This search asks which pressure gives K2Te (antifluorite) a mean nearest-neighbour distance of 3.300 Å, within 0.010 Å. The calculations are done with PBEsol in VASP. Runs can be done at 0, 1, 2, 3 and 4 GPa, but not at any setting in between or beyond.

Our starting point is 0 GPa, which gives 3.507 Å.

So far the value is too high. Since pressure usually brings the atoms closer together, the next setting to try is 1 GPa, which gives 3.437 Å.

A linear estimate from the last two runs points to about 3.0 GPa. We use 3 GPa, the nearest setting we can run, and obtain 3.336 Å.

Drawing a straight line through the last two points puts the target near 3.7 GPa, so we run at 4 GPa, the closest setting available, and get 3.297 Å.

That meets the target of 3.300 Å. The search is complete after four runs.